Calculations with PBEsol, performed in VASP for one candidate at a time, are used to find which of 12 crystals that contain barium has a volume per atom of 27.13 Å³ to within 0.90 Å³. The following table gives the known mean atomic mass for every candidate.

| candidate | mean atomic mass (u) |
|---|---|
| BaPb3Se2S2 (R-3m) | 122.62 |
| BaCr2SnO6 (P4/mmm) | 45.60 |
| Ba2MnZnO4 (P4/mmm) | 57.37 |
| BaPd2Bi2 (P4/mmm) | 153.63 |
| Ba2Ca2Mn3HgO8 (P4/mmm) | 53.01 |
| BaAg4SbP (R3m) | 103.08 |
| Ba3Sc2S6 (I4/mmm) | 63.11 |
| BaNb2PbO6 (P4/mmm) | 62.63 |
| BaCaAsI (Pmm2) | 94.81 |
| Ba2Zr2Ti3O12 (R-3) | 41.72 |
| BaSb2 (P6/mmm) | 126.95 |
| Ba4TaNbRu2O12 (I4/mmm) | 60.87 |

Since earlier results for crystals that contain barium show a larger volume per atom mostly where the mean atomic mass is higher, the candidates are chosen with this in view.

Ba2Ca2Mn3HgO8 is calculated first. Its volume per atom is 14.87 Å³. Since the result is too low, the search moves to a higher mean atomic mass. The candidate BaCaAsI, whose mean atomic mass is 94.81 u, gives 46.19 Å³. The last two results, joined by a straight line, point to a mean atomic mass of about 69.37 u. Calculation for the nearest remaining candidate, Ba3Sc2S6 with 63.11 u, returns 26.94 Å³. This crystal therefore meets the target of 27.13 Å³, and the search concludes after three runs.